Question: which of 12 crystals of space group Pm has an estimated Vickers hardness of 8.01 GPa, within 0.40 GPa? The estimated Vickers hardness is calculated with PET-MAD-S 1.6 in UPET 0.3.1, one candidate at a time.

Earlier calculations give the following values of the bulk modulus for the candidates.

\begin{tabular}{lr}
\hline
candidate & bulk modulus (GPa) \\
\hline
Al2Ga2SbAsP2 & 66.99 \\
Al2Ga2P3N & 99.48 \\
AlGa5As3PN2 & 90.09 \\
SiGeSnN4 & 148.78 \\
Ga2In2Sb3As & 47.62 \\
Al2Ga4In2As5N3 & 87.10 \\
Al5InSbAs5 & 61.52 \\
Si4GeSn3 & 61.42 \\
Al5InAs6 & 65.44 \\
Si5SnN8 & 190.17 \\
GaIn3P4 & 67.73 \\
Si5GeSnC5 & 168.00 \\
\hline
\end{tabular}

The selection uses a trend seen in earlier results for crystals of space group Pm: a higher bulk modulus mostly comes with a higher estimated Vickers hardness.

1. GaIn3P4 is taken first. Result: 5.25 GPa.
2. Below target, so the next choice is Al2Ga2P3N, with a higher bulk modulus of 99.48 GPa. It yields 9.38 GPa.
3. A straight line through the last two results puts the target at a bulk modulus of about 88.95 GPa. Of the remaining candidates, AlGa5As3PN2 comes nearest (90.09 GPa). It gives 7.83 GPa.

This meets the target within the tolerance, and the search among the crystals ends here.